### Search over shear strain between [001] and [110] for a target effective hole mass in Li4Br3Cl (Pm-3m)

This report covers a search for the shear strain between [001] and [110] that gives Li4Br3Cl (Pm-3m) an effective hole mass of 1.170 mₑ within 0.010 mₑ, based on PBE calculations in VASP 6.6.1. The available settings are limited to 0, +1.12, +2.25 and +3.38 %, and no runs are possible in between.

Run 1 at +2.25 %: 0.969 mₑ. The value falls short of the target. To establish which way to go, a run at +3.38 % follows. It gives 0.947 mₑ. The step was in the wrong direction. A run at +1.12 %, on the other side, returns 1.010 mₑ. The change was in the right direction but too small, so 0 % is run next and gives 1.176 mₑ. This is within tolerance of the target, and the search ends.